Among 14 silver-doped crystals, we look for a change in volume per atom of 1.71 %. Anything within 0.10 % will do. The change in volume per atom comes from r2SCAN calculations in the unnamed plane-wave code, done for one candidate after another.

Earlier calculations give the distance to the site's neighbours of each candidate. They are listed below.

```
candidate   crystal structure                                                              defect  mean distance to neighbours (Å)
LaCd2Ru2B              P4/mmm                                          Ag-doped, cell of 24 atoms                            2.279
Ti2NiPtSi2             Pmn2_1                                          Ag-doped, cell of 24 atoms                            2.730
Cs2MnTe2                 C2/c                                          Ag-doped, cell of 30 atoms                            2.852
Al3CuPt                  P3m1  Ag-doped, +2% biaxial strain in the (0001) plane, cell of 45 atoms                            2.733
ThPd                     Pnma                                          Ag-doped, cell of 32 atoms                            3.093
Cu2ZnSnSe4                I-4                                          Ag-doped, cell of 32 atoms                            2.569
CdSnAs2                 I-42d                                          Ag-doped, cell of 32 atoms                            2.582
Cd2Si2As3P                 C2                                          Ag-doped, cell of 32 atoms                            2.566
ZnO               zinc blende                                          Ag-doped, cell of 32 atoms                            2.217
Mg2InSbN4              Pmn2_1                                          Ag-doped, cell of 64 atoms                            2.255
Ir3Mo                P6_3/mmc                                          Ag-doped, cell of 24 atoms                            2.767
Mg2Zn3O5                 Imm2                                          Ag-doped, cell of 30 atoms                            2.204
CuBSe2                  I-42d                                          Ag-doped, cell of 40 atoms                            2.536
ZnPb                CsCl type                                          Ag-doped, cell of 32 atoms                            3.158
```

We can use a trend seen in silver-doped crystals. Those with a larger distance to the site's neighbours mostly have a smaller change in volume per atom.

We begin with Ag-doped CuBSe2. Its calculated change in volume per atom is 1.38 %.

To bring the value up, the next candidate has a smaller distance to the site's neighbours: Ag-doped LaCd2Ru2B (2.279 Å). The result is 1.24 %.

Ag-doped LaCd2Ru2B did not behave as the rule of thumb predicts. Its result lies further from the target. So more than the distance to the site's neighbours is at play. On to the next step. Since the value is too low, a crystal with a smaller distance to the site's neighbours is chosen next. This is Ag-doped ZnO, with 2.217 Å, and it gives 1.74 %.

So this is the crystal that matches the target of 1.71 %. The search ends.